The problem is to find the biaxial strain in the (100) plane at which the minimum direct gap of SiO2 (Imma) reaches 5.41 eV, within 0.01 eV. Calculations with revPBE+D3(BJ) in VASP 6.6.1 are used to answer it. The structures on which these results rest had been relaxed with PBE beforehand. The admissible settings for a run are -0.8, 0, +0.8 and +1.6 %. No other values can be treated.

We begin at −0.8 %, which yields 5.53 eV. The first run was made at the extreme setting, and the value obtained is too high. Only settings on one side remain, so +0.8 % is taken next. It gives 5.47 eV. We have moved the right way but have not yet gone far enough. A run at +1.6 % gives 5.41 eV. This agrees with the target within the tolerance, and the search concludes.